# The share of O replaced by F at which Sc3PO7 (R3m) attains a chosen lattice parameter a

For Sc3PO7 (R3m), we searched for the share of O replaced by F that brings the lattice parameter a to 8.292 Å, allowing a deviation of 0.003 Å, using PBEsol as implemented in Quantum ESPRESSO. Runs are available at 0, 3.57, 7.14 and 14.29 % and at no other settings.

Beginning at 3.57 %, we find 8.319 Å.

This is too high, and a single run does not tell us which way to go, so we made a second run at 7.14 %. It gives 8.347 Å.

From a straight line through the last pair of results, the target should be reached near 0.1 %. The nearest setting available to us is 0 %, and it yields 8.290 Å.

That result lies within the tolerance, and no further runs were needed. The search took three runs in total.